### Finding a wanted volume per atom among crystals that contain boron

We search 16 crystals that contain boron for one with a volume per atom of 17.54 Å³ to within 0.60 Å³, running PBE calculations in the unnamed code one candidate at a time. Below, each candidate is listed with its mean atomic mass, which we already know.

```
candidate   structure  mean atomic mass (u)
TiB2H2         P6/mmm                 14.30
Sc4BP3         I4/mmm                 35.44
AlB2P3           P31m                 23.59
Sr3B2          P6/mmm                 56.90
MgB12           F-43m                 11.85
BAs3       Cu3Au type                 58.89
Mg2B3           Pm-3m                 16.21
ScBSbP3          Cmmm                 45.07
LaB         rock salt                 74.86
PbB2            P-6m2                 76.27
GeB2C3           Pmmm                 21.71
B5C2           P6/mmm                 11.15
Al3B2N         P4/mmm                 19.43
AlB2N3          P-62m                 15.10
AlB2H2           Cmmm                 10.12
PdB6             Pm-3                 24.47
```

In earlier results for crystals that contain boron, mean atomic mass and volume per atom mostly rise together: a higher mean atomic mass tends to mean a larger volume per atom.

First up is AlB2P3. Its volume per atom is 14.62 Å³. We need to go up, so we try a higher mean atomic mass: Sc4BP3 at 35.44 u, which gives 17.89 Å³. This is close enough, so the search ends with this crystal after two runs.